To find which of 9 crystals that contain antimony reached an estimated Vickers hardness of 4.24 GPa, within 0.10 GPa, candidates were calculated singly with PBEsol in the unnamed plane-wave code.

Below are the candidates together with their mean nearest-neighbour distance, as found in earlier calculations.

| candidate | structure | mean nearest-neighbour distance (Å) |
|---|---|---|
| Ga6SbAsP4 | C222 | 2.397 |
| In2SbAs | Pmm2 | 2.694 |
| In4Sb3P | P-43m | 2.682 |
| In4SbP3 | P-43m | 2.597 |
| In2SbAs | P-4m2 | 2.701 |
| In6SbAsP4 | C222 | 2.584 |
| Al6SbAsP4 | C222 | 2.409 |
| Ga2In5Sb7 | R3m | 2.748 |
| GaIn5Sb6 | P3m1 | 2.778 |

Previous calculations on crystals that contain antimony had shown a tendency for the estimated Vickers hardness to be lower when the mean nearest-neighbour distance was larger. That tendency guided which candidate came next. First came In2SbAs (P-4m2), and its estimated Vickers hardness turned out to be 3.42 GPa. With the result too low, the next pick was In6SbAsP4, whose mean nearest-neighbour distance was smaller at 2.584 Å. It gave 4.20 GPa. This crystal met the target, and the search ended there.